The aim is to find the pressure at which the maximum zone-centre phonon frequency without LO shift of LiBr (rock salt) reaches 326 cm⁻¹, within 8 cm⁻¹, using PET-OMAD-S calculations in UPET 0.3.1. The available settings are 0, 5, 10 and 15 GPa, and runs at settings in between are not possible.

The first run, at 10 GPa, gives 298 cm⁻¹.

That is too low, and one run does not show which way to go, so a second run follows at 5 GPa. It gives 247 cm⁻¹.

Following a linear estimate from the last two results, the target lies near 12.7 GPa, so the next run is at 15 GPa. It gives 329 cm⁻¹.

This lies within the tolerance, so the search ends here.